The task was to find, by calculation with r2SCAN in VASP, the pressure at which W3Si4Ge2 (Cm) has a lattice parameter b of 3.229 Å within 0.002 Å. I should say that runs are possible at 0, 2, 4 and 8 GPa and at nothing in between.

At 0 GPa, the first calculation gave 3.250 Å. The value so far is too high. Since pressure usually shortens the lattice parameters, the next setting belongs on the side that corrects this, so I tried 2 GPa, which gives 3.239 Å. Drawing a straight line through the last two results puts the target at roughly 3.8 GPa. The closest setting I could use was 4 GPa, and it gave 3.229 Å. That meets the target within the tolerance, so there was no need to go further. In all, the search used three runs.